The question considered here is which of 9 crystals that contain silicon has a Young's modulus of 37.34 GPa, within 9.00 GPa. The Young's modulus is calculated for one candidate at a time with rigid-ion Morse in LAMMPS. Previous calculations have established the mean nearest-neighbour distance of all candidates. The values are collected in the table that follows.

| candidate | structure | mean nearest-neighbour distance (Å) |
|---|---|---|
| Zr2TiSi3O12 | P2 | 1.668 |
| Li4Si3GeO10 | P1 | 1.678 |
| Sc2Si2O7 | C2/m | 1.695 |
| ZrSi2GeO8 | C2/m | 1.818 |
| ZrSiGeSnO8 | I-4m2 | 1.725 |
| Zr2SiGeO8 | I-4m2 | 1.726 |
| Zn4SiGeO8 | P3m1 | 1.767 |
| Sc2SiGeO7 | C2/m | 1.735 |
| ZrSi2SnO8 | Cm | 1.693 |

The selection is guided by a trend found earlier for crystals that contain silicon: those with a larger mean nearest-neighbour distance tend to have a higher Young's modulus.

The first calculation concerns Zr2SiGeO8, and the result is 258.86 GPa. Being too high, this result points to a crystal with a smaller mean nearest-neighbour distance. The choice falls on Zr2TiSi3O12 (1.668 Å), which yields 42.58 GPa. This crystal is the one sought, and the search concludes after two runs.